We want the lattice parameter b of AlGa4AsP4 (Cm) to be 4.05 Å, within 0.01 Å. The question is which share of Ga replaced by In gives this. Calculations with PBEsol in VASP 6.6.1 answer it. Only the following settings can be computed: 0, 25, 50, 75 and 100 %.

We start at 0 %. The result is 3.88 Å. The first run used a setting at one end of the range, and its value is too low. Only settings on one side remain. The next run uses 25 %. It gives 3.94 Å.

A straight line through the last two runs reaches the target at about 71 %. The nearest setting available is 75 %. It gives 4.06 Å. The target of 4.05 Å is reached within the tolerance. The search ends after three runs.